The question is at which biaxial strain in the (110) plane the density of NaAuF4 (I4/mcm) reaches 5.37 g/cm³, within 0.01 g/cm³. This is answered by calculations with PBE in Quantum ESPRESSO 7.5. Calculations can be carried out at -1, 0, +1 and +2 % only.

The first run, at −1 %, gives 5.53 g/cm³. The value so far is too high. Since stretching a crystal usually lowers its density, the next run uses 0 %, which gives 5.45 g/cm³. From a straight line through the two most recent results, the target should be met near +1.0 %. The run was made at +1 %, the nearest possible setting, giving 5.37 g/cm³. This falls within the tolerance, so the search is complete after three runs.